In this section, the pressure was sought at which the lattice parameter a of Mg (hcp) reached 3.1494 Å to within 0.0030 Å. The runs were made with PET-OMAD-S in UPET. Only the settings 0, 0.5, 1 and 2 GPa were open to calculation.

The value obtained in the first run, at 2 GPa, was 3.1165 Å.

The current result was too low. As pressure usually shortens the lattice parameters, the setting was moved to 1 GPa, where the value came out at 3.1416 Å.

A linear estimate from the last two runs placed the target near 0.69 GPa. The run was made at the nearest available setting, 0.5 GPa, and gave 3.1552 Å.

Although the target of 3.1494 Å lay between the results of the adjacent settings 0.5 GPa and 1 GPa, neither result fell within the tolerance. 0.5 GPa came closest, giving 3.1552 Å. Interpolating linearly between the two results, the target would have been reached at about 0.71 GPa.